Exercise: which of 10 films that contain magnesium has an ionisation energy of 6.11 eV, within 0.10 eV? The ionisation energy is calculated with PBE in VASP 6.6.1, one candidate at a time.

The table lists the band gap for each candidate. These values come from earlier calculations.

```
candidate        crystal structure    film  band gap (eV)
MgSiO3(100)                   C2/m   5.2 Å          2.798
Mg3Se2S(11-20)                P3m1   8.3 Å          2.842
MgZn2Te3(11-20)               P3m1   8.9 Å          1.933
Mg2Ti3O8(100)                 C2/m  14.6 Å          2.585
MgCdO2(110)                 P4/mmm   9.2 Å          0.459
MgH2(100)                   rutile  13.5 Å          3.377
KMgSb(100)                  P4/nmm   9.7 Å          0.961
Mg4PBr5(10-10)               P-62m  13.6 Å          2.198
MgAl2C2(10-11)               P-3m1   5.2 Å          1.277
MgHf2O5(001)                  Cmcm  15.7 Å          3.606
```

Among films that contain magnesium, a larger band gap mostly goes with a higher ionisation energy. This is known from earlier results, and it guides our choice. First we calculate Mg4PBr5(10-10). This gives 5.62 eV. The value falls short of the target. Next is Mg2Ti3O8(100), with a larger band gap, namely 2.585 eV. The calculation gives 5.79 eV. The last two results define a straight line. On it, the target falls at a band gap of about 3.313 eV. MgH2(100) comes closest, with 3.377 eV, and gives 6.11 eV. The search ends here, since this crystal is the one we looked for.